The aim is to identify, from 12 crystals of space group P2/m, a crystal whose effective hole mass equals 0.726 mₑ with a tolerance of 0.040 mₑ. Candidates are calculated one after another with PBE in GPAW 26.7.0.

The minimum direct gap of each candidate, known from earlier calculations, is listed below.

| candidate | minimum direct gap (eV) |
|---|---|
| TiSi3O8 | 1.2 |
| SiGe3O8 | 1.8 |
| Mg5ZnO6 | 3.6 |
| YScO3 | 4.0 |
| GaCdS2Cl | 0.8 |
| TlCu7O4 | 0.8 |
| HfSi3O8 | 1.8 |
| VAlCd4O8 | 0.4 |
| GaHgS2Cl | 0.9 |
| SiGe2SnO8 | 1.4 |
| ScInO3 | 1.4 |
| ZnCdPb6Se8 | 0.4 |

The choice of candidates is guided by the observation, from earlier results for crystals of space group P2/m, that a larger minimum direct gap tends to coincide with a larger effective hole mass.

We begin with TlCu7O4, for which the effective hole mass is 1.237 mₑ. With the value too high, a smaller minimum direct gap is sought, and VAlCd4O8 (0.4 eV) is selected. It returns 0.716 mₑ. This crystal therefore meets the criterion of 0.726 mₑ, and the search concludes after two runs.